## Searching crystals of space group Fm-3m for a chosen density of states near the Fermi level

The goal here is to find, among 12 crystals of space group Fm-3m, a crystal with a density of states near the Fermi level of 0.399 states/eV per atom, within 0.020 states/eV per atom. Each candidate is calculated separately with HSE06 in the unnamed code. We start from the volume per atom of each candidate, which earlier calculations have already provided:

| candidate | volume per atom (Å³) |
|---|---|
| MnFe7 | 13.21 |
| Cu7Pd | 12.42 |
| In2Ni6C | 11.82 |
| Mg2Sc6O | 20.96 |
| Ta3W | 17.38 |
| VMo3 | 14.76 |
| Cu7Rh | 12.23 |
| Au7Sn | 18.20 |
| NiCu7 | 11.72 |
| Mg2Sc6N | 21.19 |
| Ba2ZrTaO6 | 14.16 |
| TiMo3 | 15.30 |

Among crystals of space group Fm-3m, earlier results suggest that the density of states near the Fermi level is mostly higher when the volume per atom is larger. The search makes use of this trend.

First, we calculate NiCu7. The result is 0.206 states/eV per atom. That is too low. Moving to a larger volume per atom, we take VMo3, whose volume per atom is 14.76 Å³. Its result is 0.389 states/eV per atom. The search ends here, as this crystal matches what we were looking for.